Finding the biaxial strain in the (001) plane that gives RuO2 (rutile) a target in-plane stress

We look for the biaxial strain in the (001) plane that brings the in-plane stress of RuO2 (rutile) to 9.822 GPa, allowing a deviation of 1.000 GPa. Each run uses r2SCAN in VASP 6.6.1. Keep in mind that the crystal can be computed at -2.4, -1.2, +1.2 and +2.4 % only.

We start at -2.4 %. The result is -11.919 GPa. The value so far is too low. Since more stretching needs more tensile stress, the next setting to try is -1.2 %, which gives -5.644 GPa. A straight line through the last two runs reaches the target at about +1.8 %. The nearest available setting is +1.2 %, which gives 4.934 GPa. A linear estimate based on the last two runs gives about +2.3 %. Running at the nearest setting, +2.4 %, yields 9.387 GPa. This meets the target: at +2.4 % we obtain 9.387 GPa, after four runs in total.